We searched for the share of Br replaced by Cl at which the mean nearest-neighbour distance of BiSBr (Pnma) equals 2.733 Å to within 0.002 Å. All runs used PET-MAD-S 1.6+D3(BJ) as implemented in UPET. Runs can be performed at 0, 25, 50, 75 and 100 %, and at no other setting.

The starting point was 100 %, which gave 2.706 Å.

The search began at an extreme setting. That run gave a value below the target. All remaining candidates therefore lie on one side. The next run, at 75 %, gives 2.715 Å.

The last two runs define a straight line that meets the target at roughly 25 %. The nearest setting we could use was 25 %, and it gave 2.734 Å.

This lies within the tolerance of the target value. No further runs are needed.

The following table summarizes every run in the sequence in which it was carried out.

```
share replaced (%),mean nearest-neighbour distance (Å)
100,2.706
75,2.715
25,2.734
```